Using VASP with r2SCAN, candidates among 15 films with (111) faces are calculated one by one until one has a work function of 2.5 eV, within 0.1 eV.

From previous calculations, the mean nearest-neighbour distance of each candidate is listed below.

\begin{tabular}{lrrr}
\hline
candidate & crystal structure & film & mean nearest-neighbour distance (Å) \\
\hline
Rh(111) & fcc & 6.6 Å & 2.642 \\
Mo3Se2O4(111) & – & 8 Å, Se at the surface & 2.210 \\
Pd3Sn(111) & Cu3Au type & 13.8 Å & 2.802 \\
SrCa3(111) & Cu3Au type & 9.7 Å & 3.964 \\
Rb2SbCl6(111) & Fm-3m & 17.5 Å & 2.740 \\
TiAl3(111) & Cu3Au type & 11.4 Å & 2.731 \\
YSn3(111) & Cu3Au type & 10.7 Å & 3.149 \\
Th3Y(111) & Cu3Au type & 8.6 Å & 3.494 \\
Cr(111) & bcc & 8.9 Å & 2.290 \\
Al3Cu(111) & Cu3Au type & 4.5 Å & 2.712 \\
Sn(111) & fcc & 8.2 Å & 3.148 \\
Ru2P(111) & antifluorite & 9.5 Å & 2.369 \\
FeCo3(111) & Cu3Au type & 8.0 Å & 2.468 \\
Ga2Au(111) & antifluorite & 10.5 Å & 2.636 \\
Sr(111) & bcc & 8.1 Å & 4.047 \\
\hline
\end{tabular}

Earlier results for films with (111) faces show that those with a larger mean nearest-neighbour distance mostly have a smaller work function. This guides the choice.

Starting with Al3Cu(111), the work function comes out at 4.3 eV.

To bring the value down, SrCa3(111) is chosen (mean nearest-neighbour distance 3.964 Å, larger). Result: 2.9 eV.

Since the value is too high, a crystal with a larger mean nearest-neighbour distance is chosen next. This is Sr(111), with 4.047 Å, and it gives 2.5 eV.

That matches. Search done after three runs.